**Picking one of the crystals of space group P4_2/mnm by its formation energy**

Which of 11 crystals of space group P4_2/mnm has a formation energy of -0.70 eV/atom, within 0.10 eV/atom? To find out, I calculated the formation energy for one candidate at a time. I used r2SCAN in VASP. The table below shows the known mean atomic mass of each candidate.

| candidate | mean atomic mass (u) |
|---|---|
| CdS | 72.23 |
| NbNi4P2 | 55.66 |
| Fe2TeS6 | 47.96 |
| WS2 | 82.65 |
| WSe2 | 113.93 |
| Ta2ZnO6 | 58.14 |
| WO2 | 71.95 |
| Tl3Ru | 178.55 |
| Ta2NiO6 | 57.40 |
| MoO2 | 42.65 |
| Nb2MoO6 | 41.97 |

We use a trend to guide the search. For crystals of space group P4_2/mnm, earlier results link a higher mean atomic mass to a higher formation energy in most cases. The first candidate is MoO2. Its formation energy comes out as -2.08 eV/atom. This result is too low. So the next candidate should have a higher mean atomic mass. I chose CdS, with a mean atomic mass of 72.23 u. It gives -0.76 eV/atom. The result lies within the tolerance. This crystal is the answer, found after two runs.